**Search among crystals of space group Fm-3m that contain palladium for a wanted Debye temperature**

Calculations with PBEsol in the unnamed code were run one candidate at a time to find which of 8 crystals of space group Fm-3m that contain palladium had a Debye temperature of 290 K, within 9 K. The known mean atomic mass of each candidate is given below.

| candidate | mean atomic mass (u) |
|---|---|
| Sr2ZrPdO6 | 46.9 |
| AlPd7 | 96.5 |
| Ba2ZrPdO6 | 56.8 |
| TiPd7 | 99.1 |
| Ni7Pd | 64.7 |
| Cu7Pd | 68.9 |
| InPd7 | 107.5 |
| InPd6Sn | 109.0 |

For crystals of space group Fm-3m that contain palladium, earlier results had shown that the mean atomic mass and the Debye temperature mostly moved in opposite directions, with a higher mean atomic mass giving a lower Debye temperature. We relied on this when choosing.

1. First, Sr2ZrPdO6 was calculated, giving a Debye temperature of 551 K.
2. That was too high, so a crystal with a higher mean atomic mass came next: InPd7, whose mean atomic mass was 107.5 u. It gave 292 K.

This was the crystal we had been looking for, and the search ended there.